We are looking among 13 crystals that contain hafnium for one with a volume per atom of 15.041 Å³, give or take 0.300 Å³. Each candidate is calculated separately with r2SCAN in GPAW 26.7.0.

Listed below is the known mean atomic mass for each of the candidates.

```
candidate   structure  mean atomic mass (u)
NaLaHfSnO6        I-4                 55.51
NaLaHf2O6       I-42m                 61.49
HfNbO4        P-42_1m                 55.90
HfTa2NbMo4     P4/mmm                127.14
Hf2Si2SO7          Cm                 46.43
HfTiRu4Si4     P4/mmm                 74.30
HfTaC            P3m1                123.82
ZrHfRu4Si4     P4/mmm                 78.63
CaHfAl2O6      P4/mmm                 36.85
HfTiO4          P-4m2                 48.39
ZrHfPb2O6      P4/mmm                 78.01
Hf2GaPt          Pmmm                155.45
HfGa2          P6/mmm                105.98
```

Earlier results for crystals that contain hafnium show that those with a higher mean atomic mass mostly have a larger volume per atom. We use this to choose the next candidate.

The first calculation, for HfNbO4, gives a volume per atom of 12.207 Å³. Too low, which points to a higher mean atomic mass. HfGa2, at 105.98 u, gives 17.336 Å³. From the last two results, a straight line gives a mean atomic mass of about 83.57 u. Closest among the rest is ZrHfRu4Si4 at 78.63 u, which gives 15.476 Å³. Drawing a line through the last two points, the target sits near a mean atomic mass of 72.23 u. HfTiRu4Si4 comes closest with 74.30 u and gives 15.227 Å³. The search stops with this crystal, since it is the one we were looking for.